Using PBE in GPAW, we look for the share of Ge replaced by C that brings the maximum zone-centre vibration frequency of SiGe (zinc blende) to 630.68 cm⁻¹, within 10.00 cm⁻¹. Here the calculation accepts only a few settings, namely 0, 25, 50, 75 and 100 %.

We start with 25 % and obtain 547.38 cm⁻¹.

We fall short of the target, but one point does not tell us which way to move. A second run at 0 % gives 400.96 cm⁻¹.

A straight line through the last two runs reaches the target at about 39 %. The nearest available setting is 50 %, which gives 600.17 cm⁻¹.

The last step goes the right way but not far enough, so we move on to 75 %. It gives 635.94 cm⁻¹.

The result matches 630.68 cm⁻¹ within the tolerance, which ends the search.

Between the runs, an interpolation places exactly 630.68 cm⁻¹ at about 71.3 %.